Which of 12 crystals that contain ruthenium has a density of states near the Fermi level of 0.18 states/eV per atom, within 0.02 states/eV per atom? The density of states near the Fermi level is calculated with HSE06 in the unnamed code, one candidate at a time. Before these calculations, the structures had been relaxed with another method, r2SCAN. Before the search begins, the mean atomic mass is already available for every candidate, as shown below.

| candidate | mean atomic mass (u) |
|---|---|
| Al3NiRu2 (P-3m1) | 57 |
| Ti2RuMo (Heusler) | 73 |
| CuRu5 (P-6m2) | 95 |
| Al3CuRu2 (P4/mmm) | 58 |
| RuSn2 (I4/mcm) | 113 |
| Ti3Al2RuN2 (P3m1) | 41 |
| ZrHfRuN3 (P3m1) | 69 |
| Al3Ru4Mo (I4/mmm) | 73 |
| RuB2 (P6_3/mmc) | 41 |
| CoRu2 (P-62m) | 87 |
| AlRu5 (P-62m) | 89 |
| RuO2 (rutile) | 44 |

To choose among the candidates, we use what earlier results for crystals that contain ruthenium show: a higher mean atomic mass mostly comes with a higher density of states near the Fermi level. We begin with ZrHfRuN3. Its density of states near the Fermi level comes out as 0.28 states/eV per atom. That is too high, so the next candidate has a lower mean atomic mass: Al3NiRu2, with 57 u. It gives 0.18 states/eV per atom. This crystal meets the target of 0.18 states/eV per atom, and the search stops after two runs.